This search looks for the biaxial strain in the (0001) plane that brings the volume per atom of Mg3BeHg3S7 (R3m) to 22.19 Å³ within 0.02 Å³, using VASP 6.6.1 with LDA. Only the following settings are available for runs: 0, +0.5, +1 and +1.5 %.

To begin, we calculate at +1 %. The result is 22.24 Å³.

We know that stretching a crystal usually gives it more volume. With the current value too high, the workflow steps to 0 % and obtains 21.99 Å³.

The target lies between the results at 0 % and +1 %, so we try +0.5 %, which sits between them. It gives 22.12 Å³.

Between +0.5 % and +1 %, two adjacent settings, the result crosses 22.19 Å³, but neither lands within the tolerance. The nearest result is 22.24 Å³, from +1 %. Interpolating linearly between them gives an estimate of about +0.79 %.